This entry finds the biaxial strain in the (0001) plane at which the minimum direct gap of CdCl2 (R-3m) reaches 4.01 eV, within 0.01 eV. Calculations with r2SCAN+D3(BJ) in GPAW 26.7.0 supply each value. The calculations use crystal structures relaxed beforehand with another method, PBE+D3(BJ). Only the settings -1, 0, +1 and +2 % are available for this search.

Starting at −1 %, the calculation gives 4.30 eV. The first result, from a setting at the end of the range, lies above the target. The remaining settings all lie on one side, and the search picks +1 % from them. This run returns 4.14 eV. A straight line through the last two runs reaches the target at about +2.6 %. The nearest available setting is +2 %, and it gives 4.01 eV. The search stops at +2 %, which gives 4.01 eV and so meets the target. It needed three runs.